For CsCl (rock salt), the question was at which biaxial strain in the (001) plane its band gap would equal 6.294 eV, within 0.005 eV. It was answered with HSE06@PBE calculations run in GPAW. The crystal structures had been relaxed with PBEsol before these calculations. Runs were possible only at -2, -1, 0, +1 and +2 %.

At 0 %, the first result was 6.266 eV. Since the result was too low and a single run did not show the direction, −1 % was tried next. The value there was 6.283 eV.

A straight line through the last two runs reached the target at about −1.6 %. The nearest available setting was −2 %, which gave 6.295 eV. Since this lay within the tolerance, the search was complete.